Search over share of Se replaced by Te for a given lattice parameter a of ZnCdSe2 (R3m)

This search determines the share of Se replaced by Te that gives ZnCdSe2 (R3m) a lattice parameter a of 4.3709 Å within 0.0200 Å. Each run is a Stillinger-Weber calculation in LAMMPS 22 Jul 2025. Results can be obtained for 0, 25, 50, 75 and 100 %, and for no setting in between or beyond.

A first run at 100 % yields 4.4480 Å.

The first run used the setting at one end of the range. Its value was too high. Only settings on one side are left, so 75 % is next. It gives 4.3702 Å.

With this result the target of 4.3709 Å is met within the tolerance, after two runs in total.